To find which of 14 films that contain rubidium has an ionisation energy of 3.841 eV within 0.200 eV, I calculated the candidates one by one with PBE in CP2K 2026.2. Prior to these calculations, the crystal structures were relaxed with PBEsol.

For reference, the candidates and their band gap, known from earlier calculations, are:

| candidate | crystal structure | film | band gap (eV) |
|---|---|---|---|
| RbYCdAs2(010) | Cmc2_1 | 22.5 Å | 0.394 |
| Rb4HCl3(110) | P4/mmm | 9.7 Å | 3.022 |
| RbLiF2(001) | C2/c | 11.6 Å | 5.210 |
| RbCl(001) | rock salt | 6.5 Å | 4.788 |
| CsRbPt3S4(110) | Fmm2 | 5.5 Å | 0.274 |
| RbNaLi2O2(100) | Pmn2_1 | 6.9 Å | 1.480 |
| RbK5Cl6(010) | C2/m | 20.0 Å | 4.401 |
| CsRbNiF6(110) | F-43m | 6.1 Å | 1.903 |
| Rb2CdCl4(100) | I4/mmm | 13.0 Å | 3.211 |
| RbMo3Te3(0001) | P6_3/m | 9.1 Å | 0.195 |
| RbTlO(100) | P4/nmm | 5.1 Å | 1.278 |
| Rb2K3Cl5(010) | C2/m | 10.7 Å | 4.336 |
| CsRbTiF6(11-20) | P3m1 | 9.1 Å | 4.428 |
| RbAuO2(100) | Cmcm | 4.7 Å | 1.608 |

I picked the next candidate using a trend seen in earlier results for films that contain rubidium, where those with a larger band gap mostly also have a higher ionisation energy.

The first candidate is Rb2K3Cl5(010), whose ionisation energy comes out as 5.492 eV. To bring the result down, I turned to Rb4HCl3(110), which has a smaller band gap of 3.022 eV. Its result is 3.876 eV. With this result, the crystal meets the target value 3.841 eV, and no further candidates were needed.